# Crystals of the Cu3Au type with a chosen Debye temperature

Here we look for a crystal among 8 crystals of the Cu3Au type with a Debye temperature of 414.13 K, within 7.00 K, calculating the Debye temperature with LDA in Quantum ESPRESSO candidate by candidate. Earlier calculations already give the volume per atom for every candidate, as listed here.

```json
[
  {"candidate": "NbIr3", "volume per atom (Å³)": 14.37},
  {"candidate": "ScPt3", "volume per atom (Å³)": 15.04},
  {"candidate": "TiIr3", "volume per atom (Å³)": 13.82},
  {"candidate": "AgMo3", "volume per atom (Å³)": 15.06},
  {"candidate": "SrLa3", "volume per atom (Å³)": 35.32},
  {"candidate": "Mg3Sb", "volume per atom (Å³)": 21.51},
  {"candidate": "ScPd3", "volume per atom (Å³)": 14.88},
  {"candidate": "NiMo3", "volume per atom (Å³)": 13.73}
]
```

Among crystals of the Cu3Au type, a larger volume per atom has mostly gone with a lower Debye temperature in earlier results. That is a useful guide for picking the next candidate.

The first candidate is TiIr3, and its Debye temperature comes out as 444.58 K. That is above the target. Next comes AgMo3, with a larger volume per atom of 15.06 Å³, and it gives 415.52 K. This is the crystal that was being looked for, so the search ends here.